We determine, with EAM calculations in LAMMPS, the biaxial strain in the (010) plane that brings the strain normal to the plane of Ta3Mo5 (Pmmm) to -2.656 % within 0.300 %. Calculations are available only at -3, -1.5, +1.5 and +3 %.

We start at -3 %, which gives 2.731 %. Given that a crystal that is stretched in a plane usually gets thinner across it and that the present value is too high, the next run uses +1.5 %. Its result is -1.361 %. A linear estimate from the last two runs places the target near +2.9 %. The closest setting that can be run is +3 %, and it gives -2.739 %. The result lies within the tolerance, so the search stops here.

The table below lists all runs described above, in the order in which they were performed.

```json
[
  {"strain (%)": -3, "normal strain (%)": 2.731},
  {"strain (%)": 1.5, "normal strain (%)": -1.361},
  {"strain (%)": 3, "normal strain (%)": -2.739}
]
```